Question: which of 13 crystals that contain indium reaches an effective electron mass of 0.428 mₑ, to within 0.020 mₑ? Candidates are run one after another with AM05 in VASP 6.6.1.

The table below lists the band gap of each candidate, as found in earlier calculations.

| candidate | band gap (eV) |
|---|---|
| AlGaInAs3 (C222_1) | 0.55 |
| YAlInN3 (P3m1) | 1.52 |
| AlGaIn2N4 (Cm) | 0.60 |
| ScAlInN3 (P3m1) | 1.61 |
| ScAlIn2N4 (Cm) | 1.36 |
| NbInPb2O6 (Amm2) | 2.80 |
| Y2AlIn3N6 (Cm) | 0.62 |
| GaInP2 (P-4m2) | 0.97 |
| AlGaIn2Se4 (Pm) | 1.07 |
| GaInCu2O4 (P-3m1) | 0.49 |
| AlInCu2O4 (P-3m1) | 0.72 |
| Ga3In2P5 (R3m) | 0.85 |
| AlInB2O6 (R-3) | 4.08 |

For crystals that contain indium, earlier results point to a rule: a larger band gap usually means a larger effective electron mass. That guides the choice of candidates.

First up is AlGaIn2Se4. Its effective electron mass comes out at 0.244 mₑ. The result is below the target, so the next candidate should have a larger band gap. YAlInN3, with 1.52 eV, comes out at 0.433 mₑ. So this is the crystal we were looking for.